The question addressed here is the biaxial strain in the (0001) plane needed for the density of TaWMo2Se8 (P-6m2) to reach 7.51 g/cm³ within 0.04 g/cm³. It is answered by rev-vdW-DF2 calculations run in VASP 6.6.1. Calculations are available only at -3, -1.5, 0, +1.5 and +3 %.

Beginning at 0 %, the calculation returns 7.87 g/cm³. So far the value is too high. It is known that stretching a crystal usually lowers its density. The next run accordingly used +1.5 % and obtained 7.68 g/cm³. From a linear estimate through the last two points, the target lies at about +2.8 %. The next run therefore uses +3 % and gives 7.51 g/cm³. The result is close enough to 7.51 g/cm³ to lie within the tolerance, so the search stops here.